Pressure as a route to a target lattice parameter a in SrZr2PbO6 (Pmm2)

To find the pressure that brings the lattice parameter a of SrZr2PbO6 (Pmm2) to 4.129 Å within 0.004 Å, runs with PBE in VASP are made at several settings. Runs could be performed at 0, 2.5, 5 and 7.5 GPa and at no other settings.

Starting at 7.5 GPa, the value obtained is 4.098 Å. Here the value was too low, and pressure usually shortens the lattice parameters. The next setting chosen on that basis was 5 GPa, giving 4.117 Å. Drawing a straight line through the last two results puts the target near 3.4 GPa, so the next run is at 2.5 GPa, the closest setting available. It gives 4.138 Å. In the end, none of the available settings is suitable. The target of 4.129 Å sits between the results of 2.5 GPa and 5 GPa, neither of which is close enough. The best available is 2.5 GPa, at 4.138 Å, while linear interpolation points to about 3.6 GPa.